Goal: find, among 13 films that contain silver, a crystal whose ionisation energy is within 0.10 eV of 7.38 eV. The ionisation energy of each candidate is calculated separately with HSE06 in VASP 6.6.1. Lattice parameters and atomic positions were fixed at the values from an r2SCAN relaxation.

The candidates and their band gaps, as obtained in earlier calculations, are as follows.

\begin{tabular}{lrrr}
\hline
candidate & crystal structure & film & band gap (eV) \\
\hline
Ag2O3(110) & Fdd2 & 16.2 Å & 0.9 \\
Ag2O(111) & Pn-3m & 5.4 Å & 1.6 \\
Ag2HgGeSe4(100) & I-42m & 5.9 Å & 2.0 \\
BaAgBi(11-20) & P6\_3/mmc & 9.8 Å & 0.9 \\
AgSbSe(010) & Pnma & 4.3 Å & 0.8 \\
In2AgAsSe2(100) & I-4m2 & 8.5 Å & 0.5 \\
BaAgAs(11-20) & P6\_3/mmc & 9.1 Å & 1.0 \\
Ag2PdO2(010) & Immm & 4.5 Å & 0.4 \\
Zn2AgBO4(100) & I-42m & 11.8 Å & 2.1 \\
Cs3K2AgSb2(11-20) & R-3m & 9.3 Å & 0.6 \\
InAgSe2(110) & I-42d & 8.6 Å & 2.0 \\
Ga2AgAsSe2(100) & I-4m2 & 8.0 Å & 0.4 \\
CuAgS(010) & Cmcm & 13.4 Å & 1.3 \\
\hline
\end{tabular}

Earlier results for films that contain silver show that those with a larger band gap mostly have a higher ionisation energy. This guides the choice of candidates.

The search begins with Ag2HgGeSe4(100), which gives 6.27 eV. The result falls short of the target. Moving to a larger band gap, we take Zn2AgBO4(100) (2.1 eV), which gives 7.36 eV. This crystal meets the target of 7.38 eV, and the search stops here.